To find the biaxial strain in the (0001) plane at which CaMg2Sb2 (P-3m1) has a minimum direct gap of 1.23 eV within 0.03 eV, runs at several settings are calculated with PBEsol in VASP. Calculations are available only at -1.5, -0.75, 0, +0.75 and +1.5 %.

The calculation at 0 %, the first in the series, gives 1.36 eV.

The result lies above the target. Since one run cannot show the direction, a second one is made at -1.5 %. It yields 1.69 eV.

The last two runs, joined by a straight line, point to about +0.59 %. The nearest setting on offer is +0.75 %. It gives 1.21 eV.

The result is within the tolerance, and with that the search is complete after three runs.